For AlGa6SbAs6 (Cm), the biaxial strain in the (001) plane is varied until the density lies within 0.01 g/cm³ of 5.05 g/cm³. The density at each setting is calculated with GFN1-xTB in tblite 0.8.0. Runs are available only at -1.6, -0.8, 0, +0.8 and +1.6 %.

The first run, at 0 %, gives 4.95 g/cm³.

The last result is too low. Given that stretching a crystal usually lowers its density, the search continues with -1.6 %. The result there is 5.04 g/cm³. The result matches the target of 5.05 g/cm³ within the tolerance, so the search stops after two runs.